There are 12 crystals that contain tin to choose from. We look for one with a bulk modulus of 158.2 GPa, within 6.0 GPa. The bulk modulus is calculated with rigid-ion Morse in LAMMPS 22 Jul 2025, one candidate at a time.

Earlier calculations give the volume per atom of every candidate. These values are listed below.

```json
[
  {"candidate": "Sr3Zr2SnO9", "structure": "Cmmm", "volume per atom (Å³)": 14.09},
  {"candidate": "Ba2SrZr2SnO9", "structure": "Cmmm", "volume per atom (Å³)": 14.38},
  {"candidate": "Si2SnO6", "structure": "C2", "volume per atom (Å³)": 14.82},
  {"candidate": "ZnSi2SnO7", "structure": "C2", "volume per atom (Å³)": 11.47},
  {"candidate": "SiGeSn2O8", "structure": "P-4m2", "volume per atom (Å³)": 23.59},
  {"candidate": "TiSi2SnO8", "structure": "I-4m2", "volume per atom (Å³)": 10.46},
  {"candidate": "SnSiO4", "structure": "Cmmm", "volume per atom (Å³)": 10.08},
  {"candidate": "BaSr2Zr2SnO9", "structure": "Cmmm", "volume per atom (Å³)": 14.24},
  {"candidate": "SnO2", "structure": "fluorite", "volume per atom (Å³)": 10.87},
  {"candidate": "MgSnO3", "structure": "R-3", "volume per atom (Å³)": 11.45},
  {"candidate": "Ba2TiSnO6", "structure": "P4/mmm", "volume per atom (Å³)": 13.42},
  {"candidate": "SnO2", "structure": "Pbcn", "volume per atom (Å³)": 11.85}
]
```

The choice is guided by earlier results for crystals that contain tin. In those, the volume per atom and the bulk modulus mostly move in opposite directions. A larger volume per atom therefore points to a lower bulk modulus.

1. Si2SnO6 is calculated first. Its bulk modulus is 21.9 GPa.
2. The result is below the target. The next candidate should have a smaller volume per atom. We take SnSiO4, whose volume per atom is 10.08 Å³. It gives 259.3 GPa.
3. The last two results give a linear estimate. The target should lie at a volume per atom of about 12.10 Å³. Among those left, SnO2 (Pbcn) is closest at 11.85 Å³. It yields 208.7 GPa.
4. Draw a straight line through the last two points. It meets the target at a volume per atom of about 13.62 Å³. We take Ba2TiSnO6, with 13.42 Å³, which gives 158.4 GPa.

The result is close enough to the target. This crystal is the answer.